**The biaxial strain in its plane that gives SnSe (single layer) a chosen ionisation energy**

At which biaxial strain in its plane does SnSe (single layer) have an ionisation energy of 4.44 eV, to within 0.01 eV? We address this with PBE calculations in VASP. Only the settings 0, +0.75, +1.5 and +2.25 % were available for the runs.

At 0 %, the calculation yields 4.34 eV. Since the first setting lies at one end of the range, a result that is too low leaves only one side open. The search moves to +0.75 %. This run gives 4.44 eV. The result falls within the tolerance. In total, the search took two runs.